**Biaxial strain in the (0001) plane as a route to a target band gap in Al3In2P5 (R3m)**

At what biaxial strain in the (0001) plane does the band gap of Al3In2P5 (R3m) reach 1.157 eV within 0.020 eV? Runs with TPSS in VASP 6.6.1 settle this. Before these calculations, the geometries were relaxed with PBEsol. Calculations are available only at -2, -1, 0, +1 and +2 %, so the answer must be chosen from these settings.

Starting at −2 % gives 0.935 eV. A value below the target at the extreme first setting leaves only the settings on one side. Of these, 0 % comes next and yields 1.155 eV. This agrees with the target of 1.157 eV within the tolerance, so the search ends after two runs.